At what strain along [010] under uniaxial stress does the band gap of As2Se3 (C2/m) come to 1.02 eV, within 0.01 eV? To answer this, we carried out HSE06+D3 calculations with VASP. Only the settings -2, -1, 0, +1 and +2 % are accessible in these calculations.

The search begins at -2 %, with a result of 1.08 eV.

Because the first run was made at an extreme setting and its value came out too high, the search can move in one direction only. With 0 %, the result is 1.04 eV.

The linear estimate based on the last two runs is about +1.0 %. At +1 %, the nearest setting available, the result is 1.02 eV.

The result falls within the tolerance, which completes the search after three runs.